# Finding the biaxial strain in the (001) plane that gives B2SbAs (P-4m2) a set maximum zone-centre phonon frequency without LO shift

Task: find the biaxial strain in the (001) plane at which B2SbAs (P-4m2) has a maximum zone-centre phonon frequency without LO shift of 659.19 cm⁻¹ ± 2.00 cm⁻¹, using PBEsol in Quantum ESPRESSO. The available settings are 0, +1.2, +2.4 and +3.6 %, and no others.

We start at +2.4 % and obtain 644.14 cm⁻¹. Since one run cannot tell which way raises the value, the next run is at +3.6 %, giving 629.79 cm⁻¹. The linear estimate from the last two runs is about +1.1 %, so the next run is at +1.2 %, the closest available setting: 658.36 cm⁻¹. The result is close enough to 659.19 cm⁻¹, and the search ends here.

The following table gives every run described above, listed in the order of execution.

| strain (%) | max. phonon at Γ, no LO shift (cm⁻¹) |
|---|---|
| 2.4 | 644.14 |
| 3.6 | 629.79 |
| 1.2 | 658.36 |